Calculations with PBE in VASP are used to find the share of B replaced by Ga at which BAs (zinc blende) has a mean nearest-neighbour distance of 2.2885 Å, within 0.0200 Å. Calculations can be carried out at 0, 25, 50, 75 and 100 % and at no other settings.

At 100 %, a value of 2.4899 Å is obtained in the first run. 50 % was chosen next and gave 2.2357 Å. It was selected because the first run, made at an extreme setting, gave a value that was too high, which leaves only the settings on one side. The target is enclosed by the runs at 50 % and 100 %, so 75 % is calculated next and gives 2.2853 Å. The result is close enough to 2.2885 Å, so the search is ended. In total, three runs were made.